This memo reports a search for the strain along [0001] under uniaxial stress at which AgNO3 (R3c) has a minimum direct gap of 1.702 eV, to within 0.004 eV. All runs use PBEsol in VASP 6.6.1. Runs are available only at -2, -1, 0, +1 and +2 %.

Starting at 0 % yields 1.660 eV. A second point is needed to find the direction, as the value is too low. At −2 % it is 1.701 eV. Since this is within tolerance, the search ends after two runs.